Targeting a given formation energy within crystals of space group C2/c

Calculations with PBE in Quantum ESPRESSO were performed for one candidate at a time, to identify which of 12 crystals of space group C2/c has a formation energy of -1.242 eV/atom within 0.090 eV/atom.

For all candidates, the mean atomic mass is already known and is given in the following table.

| candidate | mean atomic mass (u) |
|---|---|
| Ta3WC4 | 96.8 |
| BaS2 | 67.2 |
| YTaO4 | 55.6 |
| AlAuO3 | 54.4 |
| TaNbAg2O6 | 58.6 |
| NaGaSi2O6 | 24.5 |
| Li2HfO3 | 40.1 |
| Li2TiO3 | 18.3 |
| LiAuSe2 | 90.5 |
| Li4B2O5 | 11.8 |
| LiAuO2 | 59.0 |
| Li2ZrO3 | 25.5 |

Among crystals of space group C2/c, a higher mean atomic mass has mostly gone with a higher formation energy in earlier results, and the selection was made accordingly.

The calculation for LiAuO2, taken first, yields -0.875 eV/atom.

Too high. Moving to a lower mean atomic mass, the next candidate is AlAuO3 (54.4 u), which yields -1.292 eV/atom.

This crystal meets the criterion, and the search stops here.